Finding the biaxial strain in the (100) plane that gives Ca2SiO4 (Pnma) a wanted density

Using rigid-ion Morse in LAMMPS 22 Jul 2025, the density of Ca2SiO4 (Pnma) is calculated at several values of the biaxial strain in the (100) plane until it comes to 2.988 g/cm³, within 0.005 g/cm³. The calculations are limited to -2, -1, 0, +1 and +2 %, and no other settings are possible.

A first calculation at +2 % gives 2.903 g/cm³. So far the result is too low. From physics we know that stretching a crystal usually lowers its density. Following that, the next run is at +1 %, which gives 2.926 g/cm³. A linear estimate through the two latest runs points to about −1.7 %. Taking the nearest setting, −2 %, we obtain 2.997 g/cm³. The target lies between the results at −2 % and +1 %, so the next run is at 0 %, between them. It gives 2.949 g/cm³. The runs at −2 % and 0 % lie on either side of the target. We choose −1 % between them and obtain 2.973 g/cm³. No available setting meets the tolerance. The target 2.988 g/cm³ falls between the results of the neighbouring settings −2 % and −1 %. Of these, −2 % comes closest, at 2.997 g/cm³. Drawing a straight line between the two results, the target would be reached at about −1.6 %.